Calculations with PBE, run in FLEUR, were used to find the number of layers that brings the minimum direct gap of MgCl2 (CdI2 type) to 5.959 eV, allowing a deviation of 0.020 eV. Before these calculations, each structure was relaxed with PBE+D3(BJ). For this question the available runs cover 1, 2, 3 and 4 layers only.

At 3 layers, the starting point, the calculation yields 5.821 eV. This is too low, and since a single run does not show which way to go, a second one is made at 1 layer, giving 6.099 eV. Since the target falls between the values found at 1 layer and at 3 layers, 2 layers is tried next. It gives 5.970 eV. This meets the target of 5.959 eV within the tolerance, and the search is complete.